# Searching crystals of space group I-4m2 for a wanted band gap

This entry follows a search through 11 crystals of space group I-4m2 for a band gap of 0.450 eV, within 0.040 eV. Each candidate is calculated in turn with LDA, using FLEUR. These calculations start from structures that were relaxed with PBEsol beforehand.

For each candidate, the mean atomic mass is already available:

| candidate | mean atomic mass (u) |
|---|---|
| Ga2InP3 | 57.9 |
| Ga2InAs3 | 79.8 |
| AlGa2As3 | 65.2 |
| MgCd2S3 | 57.6 |
| CsRbSnI2Br4 | 101.2 |
| MgCd2Te2S | 89.4 |
| TiAlAgRu | 70.9 |
| Ga2InN3 | 49.4 |
| ZnCd2Te2S | 96.2 |
| TaGe | 126.8 |
| Ga2InSb3 | 103.3 |

The choice is guided by earlier results for crystals of space group I-4m2, where the band gap is mostly smaller when the mean atomic mass is higher. Starting with Ga2InN3, we get 0.703 eV. Too high. We move to a higher mean atomic mass and try Ga2InP3 (57.9 u), which gives 1.022 eV. That went the wrong way: Ga2InP3 is further from the target, which shows that the mean atomic mass doesn't decide everything. We carry on. Since that is too high, we pick MgCd2Te2S, whose mean atomic mass is higher at 89.4 u. Its result is 0.952 eV. The result is above the target, so the next candidate should have a higher mean atomic mass. Ga2InSb3, with 103.3 u, comes out at 0.000 eV. A straight line through the last two results puts the target at a mean atomic mass of about 96.7 u. Of the crystals left, ZnCd2Te2S comes nearest (96.2 u) and gives 0.455 eV. That fits, so the search stops with this crystal.